Searching crystals of two elements for a target density

This search covers 11 crystals of two elements. The goal is a density of 6.1 g/cm³, within 0.2 g/cm³. Each candidate is calculated in turn with PBE in VASP 6.6.1. Below is the mean atomic mass of each candidate, known before the search.

```json
[
  {"candidate": "LiSi2 (I4/mmm)", "mean atomic mass (u)": 21},
  {"candidate": "ZrV3 (Cu3Au type)", "mean atomic mass (u)": 61},
  {"candidate": "Si3S2 (I4/mmm)", "mean atomic mass (u)": 30},
  {"candidate": "Zn3O (I4/mmm)", "mean atomic mass (u)": 53},
  {"candidate": "ZnH2 (P-6m2)", "mean atomic mass (u)": 22},
  {"candidate": "TlH2 (P4/nmm)", "mean atomic mass (u)": 69},
  {"candidate": "GdB (CsCl type)", "mean atomic mass (u)": 84},
  {"candidate": "KF (P2_1/c)", "mean atomic mass (u)": 29},
  {"candidate": "MgHf2 (P6/mmm)", "mean atomic mass (u)": 127},
  {"candidate": "GaSb (I4mm)", "mean atomic mass (u)": 96},
  {"candidate": "CdBr (rock salt)", "mean atomic mass (u)": 96}
]
```

Among crystals of two elements, a higher mean atomic mass usually goes with a higher density. The search uses this to pick the next candidate.

The first candidate is KF. Its density comes out as 2.4 g/cm³.

The last result is too low. A higher mean atomic mass should help, so GdB (84 u) is calculated. It gives 8.2 g/cm³.

By a straight line through the last two results, the target lies near a mean atomic mass of 64 u. The next candidate is ZrV3, with 61 u. It gives 6.3 g/cm³.

This crystal reaches 6.1 g/cm³ within the tolerance. The search stops here.